Calculations with HSE06 in PySCF are used to find which of 10 crystals of space group Amm2 has a band gap of 0.65 eV. Candidates are taken one by one, and a deviation of up to 0.10 eV is accepted. The structures were relaxed with a different method, PBEsol, before these calculations. The known mean atomic masses of the candidates are listed below.

| candidate | mean atomic mass (u) |
|---|---|
| Al4SbAs2P | 51.31 |
| In4As3P | 89.38 |
| Si7Ge | 33.65 |
| BaTiO3 | 46.64 |
| Cd3PbS4 | 84.08 |
| Cd3PbTe4 | 131.85 |
| Cd3PbSe4 | 107.54 |
| Al4As3P | 45.46 |
| BaSrO4 | 48.16 |
| PbTiO3 | 60.61 |

In crystals of space group Amm2, as earlier results show, the band gap mostly falls as the mean atomic mass rises: a higher mean atomic mass goes with a smaller band gap. This guides the search.

The first candidate is BaTiO3. Its band gap comes out as 3.51 eV. Since the value is too high, Cd3PbSe4 is chosen next for its higher mean atomic mass, 107.54 u. It gives 0.68 eV. The target of 0.65 eV is met by Cd3PbSe4, at 0.68 eV. That took two runs.